Here, 11 crystals that contain zinc are candidates, and the task is to find one whose Young's modulus is 57 GPa, within 4 GPa. Young's modulus is calculated for each in turn with SevenNet-0 in SevenNet. The table below lists the formation energy of each candidate, taken from earlier calculations.

```
candidate   structure  formation energy (eV/atom)
Zn3HgSe2S2       P3m1                       -0.59
MgZn2SnO4        C2/m                       -1.48
ZnCd2TeSeS       Pmm2                       -0.58
CaZnO2       I4_1/amd                       -2.15
Mg2ZnCd3S6       P2/m                       -0.78
MgZnIn4O8       F-43m                       -1.73
HfZnO3            R-3                       -2.63
Zn2GeSnAs4        I-4                       -0.18
MnZnCrAl9       P-6m2                       -0.10
Zn2TeSe          P3m1                       -0.58
MgZn3Cd2O6         C2                       -1.50
```

Earlier results for crystals that contain zinc show that those with a higher formation energy mostly have a lower Young's modulus, and this guides the choice.

For the first candidate, MgZn2SnO4, the result is 79 GPa. Mg2ZnCd3S6 follows, as its formation energy of -0.78 eV/atom is higher and the last result was too high. The result is 59 GPa. That value lies within the tolerance, and the search among crystals ends here after two runs.